Which share of Ca replaced by Cd puts the density of CaF2 (fluorite) at 4.56 g/cm³, within 0.10 g/cm³? Calculations with PET-OMat-S in UPET 0.3.1 settle it. Runs are only available at 0, 25, 50, 75 and 100 %.

At 75 % the result is 5.29 g/cm³. That is too high, and one run doesn't tell which way to go, so I tried 25 %: 3.81 g/cm³. Drawing a straight line through the last two results gives about 50 %. At 50 %, the closest setting, the result is 4.55 g/cm³. That is within the tolerance, so the search stops here.

For reference, here are all the runs in the order they were made.

| share replaced (%) | density (g/cm³) |
|---|---|
| 75 | 5.29 |
| 25 | 3.81 |
| 50 | 4.55 |